**Search over biaxial strain in the (001) plane for a chosen in-plane stress of YN (rock salt)**

The task is to find the biaxial strain in the (001) plane at which the in-plane stress of YN (rock salt) reaches -6.7 GPa, within 0.6 GPa. Calculations with r2SCAN in VASP answer this. Calculations are available only at -1.6, -0.8, +0.8 and +1.6 %.

The search starts at +0.8 %. The result is 2.9 GPa. A result that is too high calls for a change of setting. The change is chosen because more stretching needs more tensile stress. -1.6 % is taken next. It yields -6.7 GPa. The target of -6.7 GPa is reached within the tolerance. The search ends after two runs.